Which of the films with (11-20) faces has the electron affinity we want

Out of 15 films with (11-20) faces, which one has an electron affinity of 0.85 eV, within 0.08 eV? We calculate electron affinity one candidate at a time with PBE in CP2K 2026.2. Earlier calculations give us the band gap for each candidate, listed here:

| candidate | crystal structure | film | band gap (eV) |
|---|---|---|---|
| Ga2InAs2P(11-20) | P3m1 | 6.2 Å | 0.510 |
| Sc2AlInN4(11-20) | P3m1 | 6.9 Å | 1.573 |
| Cs2HF(11-20) | R-3m | 8.8 Å | 2.356 |
| Ge3C(11-20) | R3m | 3.7 Å | 0.485 |
| In2SbP(11-20) | P3m1 | 13.3 Å | 0.474 |
| CuAgBr2(11-20) | R3m | 6.3 Å | 1.642 |
| Si3GeSnC3(11-20) | P3m1 | 8.5 Å | 0.191 |
| Si3Sn(11-20) | P3m1 | 10.1 Å, H-capped | 1.175 |
| YAl6In2N9(11-20) | – | 10 Å, Y at the surface | 1.459 |
| Si2GeSn(11-20) | P3m1 | 8.2 Å, H-capped | 1.459 |
| InAuTe2(11-20) | R3m | 9.3 Å | 0.776 |
| Ca3Se2S(11-20) | P-6m2 | 6.1 Å | 1.797 |
| CdS(11-20) | NiAs type | 11.5 Å | 1.394 |
| CdPbTe2(11-20) | R-3m | 9.0 Å | 0.721 |
| SrCaTeS(11-20) | R3m | 6.6 Å | 1.242 |

So to pick the next candidate, we lean on what earlier results show for films with (11-20) faces: those with a larger band gap mostly have a smaller electron affinity.

First up is CdS(11-20): 4.81 eV. Too high. Next is Cs2HF(11-20), whose band gap is larger at 2.356 eV, and it gives 0.80 eV. That's within the tolerance of the target, so we have found our crystal.